I was looking for one among 10 crystals that contain cadmium with a longitudinal speed of sound of 5.9 km/s, to within 0.1 km/s. Each candidate was calculated in turn in SIESTA using WC.

The table below lists the mean nearest-neighbour distance of each candidate, taken from earlier calculations.

| candidate | structure | mean nearest-neighbour distance (Å) |
|---|---|---|
| CdS | wurtzite | 2.51 |
| Zn3CdSeS3 | P3m1 | 2.38 |
| CdHg3Se4 | P-43m | 2.66 |
| Zn3CdO4 | P-43m | 2.01 |
| Mg2ZnCdSe4 | P-42m | 2.53 |
| MgZnCd2O4 | P-4m2 | 2.04 |
| CdTe | rock salt | 2.99 |
| CdS | rock salt | 2.70 |
| Ti2CdPb | Pmmm | 2.93 |
| HgCdSe2 | P-4m2 | 2.66 |

For crystals that contain cadmium, a larger mean nearest-neighbour distance had mostly gone with a lower longitudinal speed of sound in earlier results. I chose candidates with that in mind.

I started with HgCdSe2, which gave 3.2 km/s. The result fell short, so the next pick was Zn3CdO4, which has a smaller mean nearest-neighbour distance (2.01 Å). That gave 5.9 km/s. Since that was close enough to 5.9 km/s, this crystal was the one sought.